## Selecting from crystals that contain germanium by band gap

We seek, among 13 crystals that contain germanium, one with a band gap of 4.96 eV (tolerance 0.20 eV). Candidates are calculated one by one with r2SCANh in VASP. Structural relaxation had been carried out beforehand with PBEsol. The mean atomic mass, already known for each candidate, is listed below.

| candidate | mean atomic mass (u) |
|---|---|
| Si5Ge (I-4m2) | 35.51 |
| SiGe6Sn (Pm) | 72.82 |
| MgGeAs2 (I-42d) | 61.69 |
| Mg2GeSnN4 (Pc) | 37.00 |
| Si2GeSn (Cm) | 61.88 |
| GeO2 (Fd-3m) | 34.88 |
| MgGeN2 (I-42d) | 31.24 |
| GeO2 (P3_121) | 34.88 |
| GeSnSeS3 (P1) | 61.08 |
| Cd2GeO4 (I-42d) | 51.64 |
| ZrGeO4 (Pc) | 37.98 |
| Si2Ge (Imm2) | 42.93 |
| Mn2MoGeO7 (Cm) | 35.50 |

In earlier results for crystals that contain germanium, the mean atomic mass and band gap mostly move in opposite directions, a higher mean atomic mass going with a smaller band gap. This shapes the choice.

1. Starting with MgGeAs2, the calculated band gap is 1.64 eV.
2. Too low, so GeO2 (P3_121) is tried next, with its lower mean atomic mass of 34.88 u. Result: 5.06 eV.

This is the crystal we were looking for, so the search ends here.